**The band gap of crystals that contain mercury and the selection of a candidate**

The search covered 12 crystals that contain mercury, and the aim was a band gap of 1.102 eV, within 0.060 eV. The band gap was obtained for each candidate in turn with r2SCAN+D3(BJ) in GPAW 26.7.0. The calculations started from structures that had already been relaxed with PBEsol.

Already known for all candidates was the mean atomic mass, as shown in the following table.

```
candidate     structure  mean atomic mass (u)
HgF2           fluorite                  79.5
Hg2TeSe           P-4m2                 151.9
Mg2ZnHgTe3Se         Pm                  97.0
Cd2HgSeS2          P3m1                  94.8
Cd3Hg3Se5S         P3m1                 113.8
Zn2HgSeS2          P3m1                  79.1
Cd3HgS4           P-4m2                  83.3
HgZnTe2            P3m1                 130.3
MgZnHgS3           P3m1                  64.4
Cd3HgTe2SeS        P3m1                 113.0
Mg2HgSeS2          P3m1                  65.4
Al2HgS4             I-4                  54.7
```

Earlier results for crystals that contain mercury had shown that those with a higher mean atomic mass mostly had a smaller band gap, and this guided the choice. A first calculation, for Mg2ZnHgTe3Se, gave a band gap of 0.753 eV. Too low a value led to HgF2, whose mean atomic mass of 79.5 u was lower. The calculation gave 1.676 eV. A linear estimate from the last two results placed the target near a mean atomic mass of 90.4 u. The closest remaining candidate was Cd2HgSeS2, with 94.8 u, which gave 0.622 eV. A straight line through the last two results put the target at a mean atomic mass of about 87.8 u. Of the candidates left, Cd3HgS4 came nearest, at 83.3 u, and it gave 1.084 eV. The crystal examined last was accordingly the one being looked for.